## Tuning the volume per atom of ZnAg2SnS4 (I-42m) by varying the biaxial strain in the (100) plane

We look for the biaxial strain in the (100) plane that brings the volume per atom of ZnAg2SnS4 (I-42m) to 22.39 Å³, with a tolerance of 0.01 Å³, using PBEsol calculations in VASP. The runs are restricted to 0, +0.8, +1.6 and +2.4 %, and no other settings can be used.

The first run, at 0 %, gives 22.25 Å³.
At this stage the value is too low. We know that stretching a crystal usually gives it more volume, so we move to +0.8 % and obtain 22.32 Å³.
A straight line through the last two runs reaches the target at about +1.60 %. The nearest available setting is +1.6 %, which gives 22.39 Å³.
This is within the tolerance, so the search stops here.